**Pt2TeSe3 (P3m1): setting the density by biaxial strain in the (0001) plane**

This brief seeks the biaxial strain in the (0001) plane that brings the density of Pt2TeSe3 (P3m1) to 9.842 g/cm³ within 0.010 g/cm³, using vdW-DF-C09 in SIESTA. Calculations are restricted to -2.4, -1.6, -0.8 and 0 %, with no values in between.

A first run at 0 % yields 9.578 g/cm³.

Because stretching a crystal usually lowers its density, a value that is too low points towards −0.8 %. That setting yields 9.672 g/cm³.

A linear estimate from the last two runs puts the target near −2.25 %. The closest setting available, −2.4 %, gives 9.844 g/cm³.

This is within the tolerance, so the search ends.